For ScAl2GaN4 (Pm), the biaxial strain in the (010) plane is adjusted until the band gap comes to 2.670 eV, within 0.050 eV. The band gap is calculated with PBE in CP2K. The crystal structures were relaxed with PBEsol before these calculations. Runs are available only at 0, +1.5, +3 and +4.5 %.

The search starts at +4.5 %. The result is 2.569 eV. The starting setting was the most extreme one available. Its value fell short of the target. Settings on the far side do not exist, so the search moved the other way. With +1.5 %, the value is 3.037 eV. The results at +1.5 % and +4.5 % bracket the target. So +3 %, which lies between them, is next. It gives 2.810 eV. The settings +3 % and +4.5 % are neighbours. The target of 2.670 eV lies between their results. Neither result is within the tolerance. The closer one is +4.5 %, with 2.569 eV. A straight line between the two results reaches the target at about +3.9 %.

The runs are summarized in the table below. They appear in the order in which they were carried out.

```
strain (%)	band gap (eV)
4.5	2.569
1.5	3.037
3	2.810
```